# Exercise: finding a target ionisation energy among films with (010) faces

Among 12 films with (010) faces, which one has an ionisation energy of 6.6 eV, to within 0.1 eV? Each candidate is calculated in turn with PBE, using Quantum ESPRESSO.

The following table gives the mean nearest-neighbour distance for each candidate, as found in earlier calculations.

```json
[
  {"candidate": "Ge2N2O(010)", "crystal structure": "Cmc2_1", "film": "8.8 Å", "mean nearest-neighbour distance (Å)": 1.7862},
  {"candidate": "ZnGeN2(010)", "crystal structure": "Pna2_1", "film": "6.5 Å", "mean nearest-neighbour distance (Å)": 1.8599},
  {"candidate": "MgSiN2(010)", "crystal structure": "Pna2_1", "film": "9.7 Å", "mean nearest-neighbour distance (Å)": 1.8003},
  {"candidate": "SiO2(010)", "crystal structure": "Cc", "film": "8.8 Å", "mean nearest-neighbour distance (Å)": 1.5806},
  {"candidate": "TiSiO4(010)", "crystal structure": "Cmmm", "film": "15.9 Å", "mean nearest-neighbour distance (Å)": 1.8305},
  {"candidate": "ZnWO4(010)", "crystal structure": "P2/c", "film": "17.5 Å", "mean nearest-neighbour distance (Å)": 1.8822},
  {"candidate": "BiSb(010)", "crystal structure": "P2_1/m", "film": "11.2 Å", "mean nearest-neighbour distance (Å)": 2.9142},
  {"candidate": "Ba3Cd2As4(010)", "crystal structure": "C2/m", "film": "9.3 Å", "mean nearest-neighbour distance (Å)": 2.8054},
  {"candidate": "La2ScInO6(010)", "crystal structure": "P2_1/c", "film": "8.6 Å", "mean nearest-neighbour distance (Å)": 2.1544},
  {"candidate": "TiO2(010)", "crystal structure": "Pbca", "film": "9.3 Å", "mean nearest-neighbour distance (Å)": 1.8477},
  {"candidate": "Cs2BrCl(010)", "crystal structure": "C2/m", "film": "10.2 Å", "mean nearest-neighbour distance (Å)": 3.4480},
  {"candidate": "LuTaO4(010)", "crystal structure": "C2/c", "film": "16.3 Å", "mean nearest-neighbour distance (Å)": 1.9388}
]
```

In earlier results for films with (010) faces, crystals with a larger mean nearest-neighbour distance have usually had a lower ionisation energy. The search makes use of this trend. The first candidate is ZnGeN2(010), whose ionisation energy comes out at 6.0 eV. Too low. A smaller mean nearest-neighbour distance should help, so SiO2(010) is next, with a mean nearest-neighbour distance of 1.5806 Å. It gives 6.6 eV. That is within the tolerance, so the search ends here after two runs.